### Choosing the biaxial strain in the (010) plane that gives Sr2ZrO4 (Pbam) a target minimum direct gap

The biaxial strain in the (010) plane is varied until the minimum direct gap of Sr2ZrO4 (Pbam) lies within 0.008 eV of 3.524 eV. The minimum direct gap is obtained with PBE in Quantum ESPRESSO 7.5. Only the settings -1, -0.5, 0, +0.5 and +1 % are available for calculation.

Starting at 0 %, the result is 3.561 eV. Too high a value results. A second run at -0.5 % is made to find the direction and gives 3.600 eV. The last two runs, joined by a straight line, point to about +0.47 %. The closest available setting, +0.5 %, gives 3.521 eV. This is within the tolerance. The search is complete.